We searched 10 aluminium vacancies for a defect formation energy of 3.694 eV within 0.300 eV, running MACE-MPA-0+D3(BJ) in MACE on one candidate at a time. Each candidate's outward shift of the neighbours, taken from earlier calculations, is given in the table.

| candidate | crystal structure | defect | mean outward shift of neighbours (Å) |
|---|---|---|---|
| AlB2PN2 | Cm | Al vacancy, cell of 35 atoms | 0.026 |
| BaLaAlO4 | I4mm | Al vacancy, cell of 34 atoms | 0.209 |
| Al3Ga2InN6 | Pm | Al vacancy (site 2 of 3), cell of 23 atoms | 0.173 |
| Ga3AlAs4 | P3m1 | Al vacancy, cell of 31 atoms | −0.243 |
| Al4BAs5 | R3m | Al vacancy (site 3 of 4), cell of 39 atoms | −0.308 |
| Al2BAs3 | P3m1 | Al vacancy (site 2 of 2), cell of 23 atoms | −0.321 |
| AlInAsP | P3m1 | Al vacancy, cell of 35 atoms | −0.146 |
| Al2InSb3 | P3m1 | Al vacancy (site 2 of 2), cell of 23 atoms | −0.265 |
| AlGaCu2S4 | I-4 | Al vacancy, cell of 31 atoms | −0.122 |
| Al3BN4 | P-42m | Al vacancy (site 1 of 2), +2.4% biaxial strain in the (001) plane, cell of 31 atoms | 0.175 |

We relied on a trend seen earlier for aluminium vacancies, where those with a larger outward shift of the neighbours mostly also had a higher defect formation energy.

The defect formation energy of the Al vacancy in Al2InSb3, the first candidate, was 1.466 eV.

Too low: the next choice was the Al vacancy in AlGaCu2S4, whose outward shift of the neighbours was larger at −0.122 Å. The result was 3.893 eV.

This crystal was the one sought, which ended the search.